For AlN (wurtzite) we search for the strain along [1-100] under uniaxial stress that gives a volume per atom of 10.60 Å³ within 0.01 Å³. Each run is a PBEsol calculation in GPAW 26.7.0. The setup allows runs at -1.2, 0, +1.2 and +2.4 % and at nothing in between.

Starting point: 0 %, which gives 10.53 Å³.

The current result is too low. It helps to recall that stretching a crystal usually gives it more volume. Following that, we moved to +1.2 %, with a result of 10.60 Å³. That is within the tolerance, so the search ends here.